Among 8 crystals that contain nickel, we look for a degree of spin polarisation near the Fermi level of 29.34 %, within 3.00 %. Calculations with WC in Elk handle one candidate at a time. The geometries used here were relaxed in advance with PBEsol. We already know the mean atomic mass of all candidates. Here it is:

| candidate | mean atomic mass (u) |
|---|---|
| CoNiSi (half-Heusler) | 48.6 |
| FeNi (P4/mmm) | 57.3 |
| Fe2Ni (antifluorite) | 56.8 |
| Co2NiSn (P4/mmm) | 73.8 |
| DyNiSb (half-Heusler) | 114.3 |
| MnNi2Si (Heusler) | 50.1 |
| ErNiSb (half-Heusler) | 115.9 |
| ZnNi3 (Cu3Au type) | 60.4 |

The choice of candidates draws on a trend seen in crystals that contain nickel. There, a higher mean atomic mass mostly goes with a higher degree of spin polarisation near the Fermi level.

The first calculation is for ZnNi3. It yields 37.64 %.

This is above the target. A candidate with a lower mean atomic mass should help, and MnNi2Si has one, at 50.1 u. Its result is 30.14 %.

MnNi2Si meets the target with 30.14 %. That took two runs.